Which of 12 crystals that contain oxygen has a shear modulus of 46 GPa, within 3 GPa? The shear modulus is calculated with MACE-MPA-0 in MACE, one candidate at a time. Each candidate's formation energy is known from earlier work of this kind and is shown in the following table.

| candidate | formation energy (eV/atom) |
|---|---|
| GaIn3Cd2O8 (R-3m) | -1.6415 |
| Hf2SnPbO6 (P4/mmm) | -2.6502 |
| CuO (P4_2/mmc) | -0.7211 |
| ZnCdGePbO6 (R3) | -1.3603 |
| Ir3RuO8 (Immm) | -1.0008 |
| Zn2CuO3 (P3m1) | -1.2051 |
| TiNbO4 (Pca2_1) | -2.8983 |
| ScAl2InO6 (R32) | -2.8439 |
| HfGeSn2O8 (Pmmm) | -2.2266 |
| Na6S5O (P3) | -0.9213 |
| Sc2BiIO4 (P4/mmm) | -2.4628 |
| SiGeO4 (C222_1) | -2.3754 |

Among crystals that contain oxygen, previous calculations indicate that a higher formation energy usually goes with a lower shear modulus. This trend informs which candidate to examine next.

The first calculation, for Hf2SnPbO6, yields 77 GPa. The last result lies above the target, which points to a crystal with a higher formation energy. ZnCdGePbO6, at -1.3603 eV/atom, produces 39 GPa. The target should lie near a formation energy of -1.5979 eV/atom, by a straight line through the last two results. GaIn3Cd2O8 has -1.6415 eV/atom, the nearest value left. The calculation gives 46 GPa. With this value close to 46 GPa, the search has found its crystal after three runs.